Finding the strain along [110] under uniaxial stress that gives InN (zinc blende) a chosen volume per atom

Target: a volume per atom of 16.49 Å³ for InN (zinc blende), within 0.01 Å³. The setting to vary is the strain along [110] under uniaxial stress. All runs use PBE in CP2K. The search is limited to -1.5, 0, +1.5 and +3 %. Runs cannot be made at any other setting.

The search starts at 0 %. The result is 16.31 Å³. So far the result is too low. Since stretching a crystal usually gives it more volume, the search moves to +3 %. That run gives 16.48 Å³. This lies within the tolerance. The search took two runs.